Which pressure gives Cu2O (Pn-3m) a minimum direct gap of 1.12 eV, within 0.02 eV? Runs with G0W0@PBEsol in VASP settle it. Atomic positions and cells were first relaxed with PBEsol. The search is limited to 0, 3, 6 and 9 GPa, as runs at other settings are not possible.

Starting at 0 GPa gives 1.33 eV. Starting at the extreme setting left a value that is too high. Every remaining setting lies on one side. The next run uses 6 GPa and gives 1.13 eV. This meets the target of 1.12 eV within the tolerance, and the search ends after two runs.